Volume per atom of HgPbTe2 (R-3m) as a function of pressure

At which pressure does the volume per atom of HgPbTe2 (R-3m) reach 31.293 Å³, within 0.100 Å³? PBE calculations in VASP are used to find out. Runs are restricted to 0, 1, 2 and 4 GPa, with no intermediate settings possible.

We start at 4 GPa and obtain 29.599 Å³.

The search moves to 1 GPa, because the value is too low and pressure lowers the volume per atom. The result there is 31.339 Å³.

This meets the target within the tolerance, which ends the search.